At which biaxial strain in the (0001) plane does the density of MgI2 (CdI2 type) reach 4.43 g/cm³, within 0.01 g/cm³? Calculations with r2SCAN+D3(BJ) in the unnamed code answer this. Settings other than -1.6, -0.8, 0, +0.8 and +1.6 % are not available.

At 0 %, the first result is 4.48 g/cm³. Because stretching a crystal usually lowers its density, a value that is too high calls for a move to +1.6 %. That setting gives 4.38 g/cm³.

The last two runs, joined by a straight line, reach the target at about +0.80 %. The run at +0.8 %, the nearest setting, yields 4.43 g/cm³. This meets the target within the tolerance, and no further runs are needed.